Searching crystals that contain tellurium for a target density of states near the Fermi level

This part of the data set looks for a crystal among 12 crystals that contain tellurium whose density of states near the Fermi level is 0.668 states/eV per atom, to within 0.040 states/eV per atom. Candidates are calculated one after the other with PBE in ABINIT. The calculations start from crystal structures that had previously been relaxed with PBEsol.

Before any calculation of the target property, the mean atomic mass of every candidate was already available, as listed below.

```
candidate,structure,mean atomic mass (u)
Sc6NiTe2,P-62m,64.8
Sc6VTe2,P-62m,64.0
AuSbTe2,R3m,143.5
MnFeTe2,P-3m1,91.5
Sc4Te2Se,R-3m,73.4
CrFeTe2,P-3m1,90.8
ZnFeTe2,P-3m1,94.1
ZnCoTe2,R-3m,94.9
PtSnTe4,P2/m,137.4
FeTe2,Pnnm,103.7
ZnCrTe2,R-3m,93.1
Sc6CoTe2,P-62m,64.9
```

Earlier results for crystals that contain tellurium show that those with a higher mean atomic mass mostly have a lower density of states near the Fermi level, and this guided the choice of candidates.

1. For Sc6NiTe2, the first crystal tried, the result is 1.264 states/eV per atom.
2. To bring the value down, the search turns to ZnCoTe2, which has a higher mean atomic mass of 94.9 u. Its result is 0.652 states/eV per atom.

That result matches the target of 0.668 states/eV per atom, so this crystal is the one that was sought.